### Crystals of space group P4/mmm: screening by shear modulus

The shear modulus of 9 crystals of space group P4/mmm is calculated one by one with r2SCAN in VASP 6.6.1 until one comes to 45.9 GPa within 2.0 GPa. The following values of formation energy come from earlier calculations on the candidates.

\begin{tabular}{lr}
\hline
candidate & formation energy (eV/atom) \\
\hline
Ba2ZrPbO6 & -2.7966 \\
GeSnS2 & -0.2256 \\
ZrCrN2 & -1.3559 \\
Zr3Pd5 & -0.7778 \\
Ge2TeS & 0.0274 \\
Mg4GeSn & -0.2702 \\
Sn3PbSeS3 & -0.4419 \\
Ti3Pd5 & -0.6445 \\
Hf3Pd5 & -0.8222 \\
\hline
\end{tabular}

The candidates are crystals of space group P4/mmm. Earlier results for crystals of space group P4/mmm indicate that a higher formation energy mostly comes with a lower shear modulus, and this guides which candidate is tried.

Starting with Zr3Pd5, the calculated shear modulus is 49.8 GPa. Too high: the search moves to a higher formation energy, choosing Ti3Pd5 (−0.6445 eV/atom). The result is 47.8 GPa. With this result the crystal meets the target of 45.9 GPa, after two runs in all.